The question is at which thickness of a film with (010) faces the density of states near the Fermi level of FeB4 (Pnnm) reaches 0.363 states/eV per atom, to within 0.010 states/eV per atom. We answer it by calculation with LDA in VASP. The geometry of each crystal comes from an earlier relaxation with PBEsol. We should keep in mind that runs can only be made at the following settings: 5.3, 7.9, 10.5 and 13.2 Å.

Starting at 5.3 Å, we find 0.497 states/eV per atom. With the first run at one end of the range and its value too high, there is only one direction left to search. 7.9 Å comes next and yields 0.362 states/eV per atom. The result is close enough to the target of 0.363 states/eV per atom, and no further runs are needed.